### Share of Al replaced by Ga and the volume per atom of AlCdBiTe (R3m)

For AlCdBiTe (R3m), which share of Al replaced by Ga gives a volume per atom of 33.55 Å³, within 0.01 Å³? Each run is an HSE06 calculation in the unnamed code. Runs can be made only at 0, 33.3, 66.7 and 100 %. Settings in between cannot be run.

A first calculation at 0 % yields 33.51 Å³. A value that is too low at an end setting leaves one direction open. The search takes that direction. 33.3 % gives 33.55 Å³. This lies within the tolerance. The search ends.